## Finding the strain along [100] under uniaxial stress at which Si2GeSn2 (Imm2) reaches a target volume per atom

For Si2GeSn2 (Imm2), I determine with GFN1-xTB calculations in tblite 0.8.0 the strain along [100] under uniaxial stress at which the volume per atom comes to 26.391 Å³ within 0.010 Å³. For this question I was limited to -1.2, 0, +1.2 and +2.4 %.

I begin at −1.2 %, where I find 26.296 Å³. At this point my result was too low. It is known that stretching a crystal usually gives it more volume, so the next setting I chose was +1.2 %, and it yielded 26.486 Å³. A linear estimate from the last two points gives about 0.0 %. I therefore run at 0 %, the nearest available setting, and get 26.392 Å³. The result agrees with 26.391 Å³ within the tolerance, which concluded the search. In total I made three runs.